Calculations with PBE+D3(BJ)+SOC in GPAW 26.7.0 are used to locate the thickness of a film with (111) faces at which Li2Te (antifluorite) has an ionisation energy of 4.198 eV, within 0.010 eV. The structures were taken from an earlier relaxation with PBEsol. Calculations are available only at 3.7, 7.4, 11.2 and 14.9 Å.

The first run, at 14.9 Å, gives 4.139 eV. A value that is too low at the extreme setting of the range leaves only one direction open. The search continued with 7.4 Å and obtained 4.296 eV.

With the target bracketed by 7.4 Å and 14.9 Å, the next calculation uses 11.2 Å, yielding 4.196 eV. This satisfies the tolerance around the target 4.198 eV, and the search concludes after three runs.